**Formation energy across crystals of four elements: looking for a match**

Target: a formation energy of −0.832 eV/atom, within 0.090 eV/atom, among 14 crystals of four elements. Calculations are PBEsol in the unnamed plane-wave code, one candidate per run. Listing the mean nearest-neighbour distance of each candidate, taken from calculations done before:

\begin{tabular}{lrr}
\hline
candidate & structure & mean nearest-neighbour distance (Å) \\
\hline
AlGa3In2P6 & Cm & 2.321 \\
Ga3SbAsP & Cm & 2.421 \\
TaWMoAs3 & P3m1 & 2.549 \\
AlGa2In3As6 & P31m & 2.501 \\
CaMgSi2O6 & C2/c & 1.734 \\
In2Au2SnSb & R3m & 2.846 \\
ZnCd4TeS4 & I-4m2 & 2.506 \\
In5AsP3N & Imm2 & 2.456 \\
AlInCd2O5 & P6\_3/mmc & 2.040 \\
ZrTi2Mo2N5 & C2/m & 2.066 \\
Ti2Co2SiGe & P-6m2 & 2.458 \\
Al8NiCuMo2 & P4/mmm & 2.540 \\
Li2CdGeS4 & Pmn2\_1 & 2.297 \\
La2GaInO6 & R3 & 2.105 \\
\hline
\end{tabular}

From what I have seen before for crystals of four elements, the mean nearest-neighbour distance and the formation energy tend to rise together. I pick candidates on that basis.

First run: Ti2Co2SiGe, with a formation energy of −0.304 eV/atom. Too high. I moved to Li2CdGeS4, whose mean nearest-neighbour distance is smaller (2.297 Å), and got −0.876 eV/atom. Good enough: this crystal meets the target, and it took two runs.